At which biaxial strain in the (0001) plane does the mean nearest-neighbour distance of Zn2CdHgS4 (P3m1) reach 2.400 Å, within 0.002 Å? Calculations with PBEsol in CP2K answer this. The available settings are limited to -1.2, 0, +1.2 and +2.4 %.

At +2.4 % the result is 2.403 Å.

So far the result is too high, and because stretching a crystal usually moves its atoms apart, the search moves to +1.2 %: 2.395 Å.

The search ends without a match. The results for +1.2 % and +2.4 %, which are neighbours, bracket 2.400 Å, yet both fall outside the tolerance. The closest is +2.4 % at 2.403 Å, and linear interpolation puts the target near +1.9 %.